### Finding the biaxial strain in the (0001) plane that gives CrAgTe2 (R3m) a target mean nearest-neighbour distance

At what biaxial strain in the (0001) plane does the mean nearest-neighbour distance of CrAgTe2 (R3m) come to 2.7538 Å, within 0.0010 Å? To find out, we ran SevenNet-l3i5 calculations in SevenNet at several settings. The settings open to us are 0, +1, +2 and +3 %, and no runs are possible in between.

The search begins at +2 %, where the value is 2.7679 Å. Our current value is too high. Physics points the way here: stretching a crystal usually moves its atoms apart. Following that, we moved to +1 % and obtained 2.7609 Å. Drawing a straight line through the last two results puts the target near 0.0 %, so we run at 0 %, the closest setting available, and get 2.7540 Å. The result is within the tolerance, which completes the search after three runs.